The question is at which pressure the density of NiAuSi4 (P4/mmm) comes to 6.746 g/cm³, within 0.010 g/cm³. It was answered by calculations with PBEsol using VASP. Runs are restricted to the settings 0, 1.5, 3, 4.5 and 6 GPa.

Initially, a value of 6.640 g/cm³ was obtained at 0 GPa. Because pressure raises the density, a value that is too low indicates on which side the next setting should lie. Accordingly, 1.5 GPa was tried, with a result of 6.714 g/cm³. The direction proved correct but the step too small, and a further run at 3 GPa gave 6.785 g/cm³. The search was concluded without success. Neighbouring settings 1.5 GPa and 3 GPa give results on either side of 6.746 g/cm³, but outside the tolerance. A linear estimate puts the target at roughly 2.2 GPa, while the best available result is 6.714 g/cm³, for 1.5 GPa.